Zr (hcp): c-axis Drude plasma energy against pressure

Aim: find the pressure at which Zr (hcp) has a c-axis Drude plasma energy of 4.58 eV (tolerance 0.01 eV). Method: r2SCAN, run in the unnamed plane-wave code. The available settings are 0, 2, 4 and 6 GPa. No runs are possible between or beyond them.

Run 1, at 0 GPa, gives 4.32 eV. A value below the target at the end of the range leaves only one direction open. The run with 2 GPa comes next and gives 4.38 eV. The change was in the right direction but too small. Continued to 6 GPa, which gives 4.58 eV. That meets the target of 4.58 eV within tolerance. No further runs needed.

Summary of the runs above, earliest first.

```
pressure (GPa)  c-axis Drude plasma energy (eV)
0                                          4.32
2                                          4.38
6                                          4.58
```